## Searching crystals of space group C2/m for a chosen minimum direct gap

So here's the problem: of 10 crystals of space group C2/m, which one has a minimum direct gap of 2.37 eV, to within 0.06 eV? We'll compute the minimum direct gap one candidate at a time, with HSE06@PBE in GPAW 26.7.0. The structures weren't relaxed again. They had been relaxed with r2SCAN+D3(BJ) before. We start with the mean atomic mass, which is known for all of them.

```
candidate,mean atomic mass (u)
PtSnS4,74
AlB3N4,14
NbS2Cl2,46
TeI,127
AsPTe3,98
As2Te3,107
TeBr,104
TeCl,82
SnSeS,77
PtSn2S6,69
```

For crystals of space group C2/m, the mean atomic mass and the minimum direct gap have mostly moved in opposite directions in earlier results: a higher mean atomic mass, a smaller minimum direct gap. That tells us where to look next. We start with AlB3N4, and its minimum direct gap comes out at 4.48 eV. Too high. We go to a higher mean atomic mass and take SnSeS, whose mean atomic mass is 77 u. That gives 1.76 eV. If we draw a straight line through the last two points, the target sits at a mean atomic mass near 63 u. The closest remaining candidate is PtSn2S6, at 69 u, which gives 2.29 eV. Too low. We go to a lower mean atomic mass and take NbS2Cl2, whose mean atomic mass is 46 u. That gives 2.33 eV. That is within the tolerance, so this crystal is the one we were looking for, found after four runs.